**Band gap among crystals that contain aluminium**

This entry searches 15 crystals that contain aluminium for a band gap of 1.338 eV, allowing a deviation of 0.200 eV. Each candidate is calculated separately with B3LYP in VASP. All structures used here were first relaxed with r2SCAN.

Each candidate is listed below with its mean atomic mass, a quantity already known:

| candidate | mean atomic mass (u) |
|---|---|
| Al2InBN4 (P3m1) | 29.45 |
| Al4In2As3P3 (Cm) | 54.60 |
| Sc2AlGaO6 (P-6m2) | 28.26 |
| Al2CO (P-4m2) | 20.49 |
| Al4As2PN (R3m) | 37.84 |
| AlGa4Sb5 (R3m) | 91.47 |
| LuAl2GaO6 (R3) | 39.47 |
| Al2BN3 (P3m1) | 17.80 |
| ScAl2GaO6 (R3) | 26.46 |
| AlGaIn4As3P3 (Cm) | 72.81 |
| YAl2Ga3N6 (P-4m2) | 36.34 |
| BaLaTiAlO6 (F-43m) | 44.71 |
| Al2AsP (Cm) | 39.96 |
| AlIn2As3 (Imm2) | 80.23 |
| Y2Sc2AlInN6 (P2/m) | 41.13 |

Earlier results for crystals that contain aluminium show that those with a higher mean atomic mass mostly have a smaller band gap. This guides the choice of candidates.

1. The first calculation concerns BaLaTiAlO6, and the result is 4.669 eV.
2. Being too high, this result points to a crystal with a higher mean atomic mass. The choice falls on AlIn2As3 (80.23 u), which yields 1.320 eV.

This value agrees with the target of 1.338 eV within the tolerance, so this crystal is the one sought.